## The strain along [010] under uniaxial stress at which W4TeSe4S3 (Cm) reaches a chosen volume per atom

The question is which strain along [010] under uniaxial stress gives W4TeSe4S3 (Cm) a volume per atom of 20.097 Å³, to within 0.020 Å³, and it is answered by rev-vdW-DF2 calculations in VASP. Calculations are available only at -1.6, -0.8, 0, +0.8 and +1.6 %, so the answer has to be chosen from among these settings.

The first run, at 0 %, gives 20.316 Å³. The result up to now is too high. It is known that stretching a crystal usually gives it more volume, so the setting should be changed in that sense, and we therefore try -1.6 %, obtaining 20.107 Å³. That is close enough to the target, and the search is complete after two runs.